At what biaxial strain in the (001) plane does Al2Ga2InAs5 (Cm) have a mean nearest-neighbour distance of 2.4457 Å, within 0.0020 Å? r2SCAN runs in VASP 6.6.1 are used to find out. The available settings are -2, -1, 0, +1 and +2 %, and nothing in between can be run.

The first run, at −1 %, gives 2.4585 Å. So far the result is too high, and stretching a crystal usually moves its atoms apart. That points to −2 %, which gives 2.4463 Å. Here the search ends, since the result is within the tolerance.